The goal is a crystal with an elastic constant C12 of 57.1 GPa, within 4.0 GPa. The candidates are 8 crystals of three elements. We compute them one after another with SevenNet-0 in SevenNet. Earlier calculations give the mean nearest-neighbour distance of each candidate, as listed below.

\begin{tabular}{lr}
\hline
candidate & mean nearest-neighbour distance (Å) \\
\hline
Al3AsP2 (P3m1) & 2.39 \\
Ba2IN (R-3m) & 3.05 \\
Ge3Sn3N8 (R-3m) & 2.06 \\
MgMnS2 (R3m) & 2.44 \\
NaAg4Sn2 (R-3m) & 2.89 \\
GaIn2Sb3 (P3m1) & 2.79 \\
TaW2Mo (F-43m) & 2.78 \\
Mg4Zn3O7 (R-3m) & 2.14 \\
\hline
\end{tabular}

Previous results on crystals of three elements indicate that the elastic constant C12 is mostly lower where the mean nearest-neighbour distance is larger. The search relies on this trend.

We start with NaAg4Sn2, which gives 52.3 GPa.

The result is too low. We therefore pick a crystal with a smaller mean nearest-neighbour distance: GaIn2Sb3, at 2.79 Å. It gives 28.4 GPa.

Against the rule of thumb, GaIn2Sb3 increases the distance to the target. The mean nearest-neighbour distance is thus not all that counts. Since the value is below the target, we try MgMnS2, with a smaller mean nearest-neighbour distance of 2.44 Å. This gives 40.9 GPa.

Since the value is below the target, we try Al3AsP2, with a smaller mean nearest-neighbour distance of 2.39 Å. This gives 59.7 GPa.

With this result inside the tolerance, the search identifies this crystal and stops.